One candidate at a time, PBEsol calculations in the unnamed code give the substitution energy of 13 arsenic-doped crystals that contain silicon, until one reaches 1.338 eV within 0.080 eV. Earlier calculations provide the changes in volume per atom below for the candidates.

| candidate | crystal structure | defect | change in volume (%) |
|---|---|---|---|
| Ag2HgSiSe2S2 | C2 | As-doped, cell of 32 atoms | -0.438 |
| Cr3Si | Pm-3n | As-doped, cell of 32 atoms | 0.458 |
| TiTaSi4 | Amm2 | As-doped, cell of 30 atoms | 0.905 |
| Zr5Si3 | P6_3/mcm | As-doped, cell of 32 atoms | 0.034 |
| Si3C | Pm | As-doped, cell of 24 atoms | 3.186 |
| Ta2Si | I4/mcm | As-doped, cell of 24 atoms | 0.443 |
| PtSi | Pnma | As-doped, cell of 32 atoms | 1.044 |
| Ti3Co3SiGe2 | P-6 | As-doped, cell of 27 atoms | -0.185 |
| Si4GeC2 | R3m | As-doped, cell of 42 atoms | 0.332 |
| Si3Ge6Sn | Cm | As-doped, cell of 30 atoms | 1.024 |
| Y5Si3 | P6_3/mcm | As-doped, cell of 32 atoms | -0.276 |
| ZrTiSi4 | Amm2 | As-doped, cell of 30 atoms | 0.735 |
| Ti2Si3Ge | P2 | As-doped, cell of 36 atoms | -0.086 |

Among arsenic-doped crystals that contain silicon, a larger change in volume per atom has mostly gone with a higher substitution energy in earlier results. The search uses this as a guide.

As-doped Ti2Si3Ge comes first and gives -0.308 eV.

Since the value falls short of the target, As-doped PtSi follows, with a larger change in volume per atom (1.044 %) and a result of 1.296 eV.

The search ends with As-doped PtSi, whose value of 1.296 eV meets the target, after two runs.